### Search for a given lattice parameter a among crystals with the wurtzite structure

For 13 crystals with the wurtzite structure, the lattice parameter a is calculated successively with MACE-MPA-0+D3(BJ) in MACE until one is found with a value of 3.65 Å, within 0.05 Å.

Each candidate's mean atomic mass has been determined previously and is shown below.

```
candidate  mean atomic mass (u)
AgCl                         72
MgSe                         52
BeO                          13
GaAs                         72
BeSe                         44
InAs                         95
InN                          64
BP                           21
HgSe                        140
MgTe                         76
AgH                          54
AlAs                         51
AlN                          20
```

For crystals with the wurtzite structure, the mean atomic mass and the lattice parameter a have been found to rise together in most cases, which informs the selection of the next candidate.

For BP, the first candidate, the lattice parameter a is found to be 3.16 Å. Because this value is below the target, the next calculation concerns MgSe, whose mean atomic mass is higher, at 52 u. It returns 4.21 Å. According to a straight line through the two most recent results, the target corresponds to a mean atomic mass of about 35 u. The candidate closest to this value is BeSe, with 44 u, and it produces 3.65 Å. The value lies within the tolerance of the target, and the crystal sought has been identified after three runs.